At what pressure does the Poisson's ratio of KI (rock salt) reach 0.3380, within 0.0040? Calculations with PET-OMAD-S in UPET answer this question. The settings open to calculation are 0, 1, 2, 3 and 4 GPa.

The search starts at 0 GPa, where the value is 0.3072. The opening run sat at one end of the range of settings. Its value is too low. This leaves only the settings on one side. The search continues with 2 GPa, which yields 0.3541. A straight line through the last two runs reaches the target at about 1.3 GPa. The nearest available setting is 1 GPa, and it gives 0.3398. The result falls within the tolerance around the target. The search is complete after three runs.